Finding the strain along [0001] under uniaxial stress that gives AlGa2As2P (P3m1) a chosen volume per atom

For AlGa2As2P (P3m1), what strain along [0001] under uniaxial stress gives a volume per atom of 22.482 Å³ within 0.030 Å³? Calculations with GFN1-xTB, done in tblite 0.8.0, will tell us. The available settings are -2.4, -1.2, 0, +1.2 and +2.4 %. Any answer therefore has to be one of these values.

At 0 %, the starting point, the calculation yields 22.762 Å³. The result so far is too high. Since stretching a crystal usually gives it more volume, the next setting should lie on the side that corrects this, so we ran -1.2 %, which gave 22.617 Å³.

A linear estimate from the last two runs puts the target at roughly -2.3 %. The nearest setting available is -2.4 %, and the run there yields 22.471 Å³. This meets the target within the tolerance, and the search stops here. All together, three runs were made.

All runs mentioned so far appear below, listed in the order they were made.

```
strain (%)  volume per atom (Å³)
0                         22.762
-1.2                      22.617
-2.4                      22.471
```